To find which of 9 single layers reaches an electron affinity of 1.279 eV to within 0.100 eV, candidates were calculated in turn using HSEsol as implemented in VASP 6.6.1. All calculations start from geometries that had been relaxed with PBE.

Earlier calculations give the band gap for each candidate, as shown below.

```
candidate  band gap (eV)
AlB3N4             5.191
WMoTe2S2           1.738
ZrSn2S6            1.799
Ge2SeS             1.869
PbO                3.384
Al2SeS             2.731
Bi2Se2S            1.406
BAs                1.185
PtS2               2.557
```

Earlier results for single layers show that those with a larger band gap mostly have a smaller electron affinity, and this trend guided the choice.

A calculation for Al2SeS, the first candidate, yields 3.855 eV. The value being too high, the search turns to AlB3N4, which has a larger band gap (5.191 eV). Its calculated value is 1.268 eV. Its result meets the target of 1.279 eV within the tolerance, which identifies it as the crystal sought.